Calculations with HSE06@PBE in GPAW 26.7.0 were used to find at which strain along [001] under uniaxial stress the band gap of SrSe2C2N2 (C2/c) came to 4.189 eV, within 0.007 eV. The crystal structures had been relaxed with PBEsol before these calculations. The calculations could be set up only at the following settings: -3.6, -2.4, -1.2 and 0 %.

The first calculation was done at -1.2 % and gave 4.306 eV.

The result lay above the target, and a second point was needed to find the direction. At 0 % the value was 4.335 eV.

The step had been in the wrong direction. A run at -3.6 %, on the opposite side, gave 4.189 eV.

This met the target within the tolerance. In all, three runs were made.